# Strain normal to the plane of GaInSeS (P-6m2) as a function of biaxial strain in the (0001) plane

Target: strain normal to the plane of GaInSeS (P-6m2) equal to −1.3 % (tolerance 0.1 %). Varied: biaxial strain in the (0001) plane. Method: PBE+D3(BJ), VASP. No runs are provided outside the set -2, -1, +1 and +2 %.

The first run, at −2 %, gives 1.3 %. The current value is too high. Since a crystal that is stretched in a plane usually gets thinner across it, the next setting is +1 %, which gives −0.7 %. Fitting a straight line to the last two results puts the target near +1.9 %. The run at +2 %, the closest available setting, gives −1.3 %. This value meets the target within the tolerance, and the search is finished after three runs.